We search for the strain along [11-20] under uniaxial stress that brings the mean nearest-neighbour distance of BiSbTe3 (R3m) to 3.055 Å, allowing 0.001 Å, using PBE+D3(BJ) in Quantum ESPRESSO 7.5. Calculations can be done at -4.5, -3, -1.5 and 0 % only, which sets the resolution of the answer.

Starting from 0 %, the calculation returns 3.063 Å. The current result is too high, and stretching a crystal usually moves its atoms apart. The search accordingly continues with -3 % and obtains 3.047 Å.

A linear estimate from the last two runs puts the target near -1.5 %. We run at -1.5 %, the closest available setting, and obtain 3.055 Å. Three runs were needed. The final run at -1.5 % gives 3.055 Å, which meets the target.